Finding the biaxial strain in the (0001) plane that gives LaCl3 (P6_3/m) a target band gap

The question here is at which biaxial strain in the (0001) plane the band gap of LaCl3 (P6_3/m) reaches 4.62 eV, within 0.01 eV, and we answer it with PBE calculations in CP2K. Because runs can only be done at -2.4, -1.6, -0.8 and 0 %, the question has to be settled at one of these settings.

The first run, at −1.6 %, gives 4.57 eV. Since the value is too low and one point alone gives no direction, we try 0 % next, which yields 4.46 eV. A straight line through the last two runs reaches the target at about −2.33 %. The nearest available setting is −2.4 %, and it gives 4.62 eV. This meets the tolerance, and the search is finished.